# Reaching a target lattice parameter c in TaSe2 (CdI2 type) by varying the share of Se replaced by S

Goal: a lattice parameter c of 6.009 Å for TaSe2 (CdI2 type), within 0.020 Å, by choosing the share of Se replaced by S. Method: PBE+D3(BJ), run in GPAW. Only the settings 0, 25, 50, 75 and 100 % are open to us.

The starting point is 100 %. There the value is 5.785 Å. The first run used an extreme setting. Its value is too low. Only settings on one side remain. The next run uses 75 %. It gives 5.875 Å. We moved in the right direction, but too little. The next setting, 50 %, goes further. The result is 5.957 Å. Fitting a straight line to the last two runs gives about 34 %. So the next run is at 25 %. It gives 6.058 Å. The target of 6.009 Å is bracketed by 25 % and 50 %. There is no setting between these two. Neither result is within the tolerance. We report 25 % as closest, with 6.058 Å. A straight line between the two results hits the target at roughly 37 %.